MnNiTe2 (P-3m1): search over thickness of a film with (10-10) faces for a target net spin moment per atom

Calculations with PBEsol in GPAW were used to find the thickness of a film with (10-10) faces that brought the net spin moment per atom of MnNiTe2 (P-3m1) to 0.820 μB, within 0.003 μB. Settings available for the runs: 3.5, 6.9, 10.4 and 13.9 Å. Nothing in between could be run.

The first run, at 10.4 Å, gave 0.828 μB.
Since the value was too high and one run gave no direction, the next run was placed at 6.9 Å. Result: 0.854 μB.
Since the last step had gone the wrong way, a run on the other side, at 13.9 Å, was made next. It gave 0.821 μB.
The result lay within the tolerance, so the search stopped there.